Among 10 crystals of space group C2, one is sought with a formation energy of −0.49 eV/atom, within 0.10 eV/atom. Since each formation energy must be calculated with PBE in the unnamed plane-wave code, the candidates are taken one by one. The following table gives the mean nearest-neighbour distance of the candidates, as obtained in earlier calculations.

```
candidate      mean nearest-neighbour distance (Å)
Ga4FeAgSe8                                   2.436
SiGe3Sn6Pb2                                  2.716
LuB3O6                                       1.460
GaAuGeTe2Se2                                 2.543
Ge3SnF8                                      1.941
V2MnCdO7                                     1.801
Si4Se7S                                      2.273
Zr2HfTiSi4O16                                1.738
V2ZnCdO7                                     1.793
Si2Ge3Sn6Pb                                  2.674
```

In earlier results for crystals of space group C2, the mean nearest-neighbour distance and the formation energy mostly rise together: a larger mean nearest-neighbour distance goes with a higher formation energy. This is used to select the next candidate. The calculation for V2MnCdO7, the first candidate, yields −2.03 eV/atom. Since the value lies below the target, Ga4FeAgSe8 follows, with its larger mean nearest-neighbour distance of 2.436 Å. It yields −0.44 eV/atom. Since this is within the tolerance, this crystal is the one that was looked for.